# Al2GaBAs4 (Cm): finding the pressure that gives the wanted mean nearest-neighbour distance

I wanted the pressure at which Al2GaBAs4 (Cm) has a mean nearest-neighbour distance of 2.308 Å, to within 0.001 Å. To find it, I ran PBE in GPAW. Runs are possible at 0, 1, 2 and 3 GPa and at no other settings.

I started at 0 GPa, which gives 2.317 Å. The result so far is too high. Since pressure usually brings the atoms closer together, I moved to 2 GPa, which gives 2.300 Å. By a straight line through the two latest results the target lies at about 1.1 GPa. At 1 GPa, the closest available, I get 2.308 Å. That is within the tolerance, so the search ends here.

I have put every run from the steps above into the following table, in the order they were made.

| pressure (GPa) | mean nearest-neighbour distance (Å) |
|---|---|
| 0 | 2.317 |
| 2 | 2.300 |
| 1 | 2.308 |